Among 14 crystals of three elements, I looked for one with a volume per atom of 13.768 Å³ within 0.900 Å³, calculating the volume per atom with PBE in Quantum ESPRESSO for one candidate at a time.

The candidates and their known mean atomic masses are shown in the table below.

```
candidate	structure	mean atomic mass (u)
MnCdTe2	P-3m1	105.6
WMoS6	P4mm	59.0
TaCuS2	P6_3mc	77.2
Pb2SbBr	P4/mmm	154.0
ZnBeO2	I-42d	26.6
TiW2B6	R-3m	53.4
MnIn4Au	I422	118.5
TaNb4P5	P-6m2	70.7
YInN2	R-3m	57.9
TiNb2N3	P-6m2	45.9
SiSnSe4	I-4	77.1
TiIrO3	R-3	57.6
NaScO2	R-3m	25.0
TiVO3	R-3	29.4
```

Within crystals of three elements, earlier calculations show that the volume per atom mostly rises together with the mean atomic mass, such that a higher mean atomic mass means a larger volume per atom. The search followed this trend.

1. My first calculation was for NaScO2, giving 12.010 Å³.
2. Since the result is below the target, the next candidate was TiVO3, with a higher mean atomic mass of 29.4 u. This gave 10.279 Å³.
3. For TiVO3 the value moved away from the target rather than toward it. The mean atomic mass therefore does not account for everything, but I kept using it as a guide. With the result too low, I selected TiNb2N3, which has a higher mean atomic mass of 45.9 u. It yielded 10.570 Å³.
4. With the result too low, I selected YInN2, which has a higher mean atomic mass of 57.9 u. It yielded 13.820 Å³.

With this result inside the tolerance, I identified this crystal as the one sought.